We have 14 crystals of four elements. We want one with a Debye temperature of 424.15 K, give or take 20.00 K. Each candidate is calculated in turn, using SevenNet-l3i5 in SevenNet. Earlier calculations give the volume per atom of each candidate. They are listed below.

```
candidate           volume per atom (Å³)
TiTa2Nb2N5 (C2/m)                 10.690
CsLuSeS (P2_1/m)                  30.039
TiSnPb2O6 (P4/mmm)                13.291
Ni3RuSi3Ge (Pm)                   13.029
LaYAl2O6 (P4/mmm)                 10.682
CuAgIrRu (P4mm)                   14.799
ScTaFeRu (P4mm)                   15.499
SrCaIr2O6 (Amm2)                  12.180
BaZr2PbO6 (Pmm2)                  15.367
LaYHf2O7 (Imma)                   13.807
Ba3Zr2HfO9 (P-3m1)                15.223
CrCoNi2B4 (Pm)                     8.210
SiGe2SnO8 (Immm)                  10.006
Sc2Al2InN5 (C2/m)                 10.700
```

Here a rule from crystals of four elements helps. As the volume per atom goes up, the Debye temperature mostly goes down in these crystals. We choose accordingly.

Our first calculation is for LaYAl2O6. It gives 664.91 K.

Since the value exceeds the target, the next candidate should have a larger volume per atom. This is BaZr2PbO6, at 15.367 Å³, which yields 405.48 K.

That is our crystal. In total we made two runs.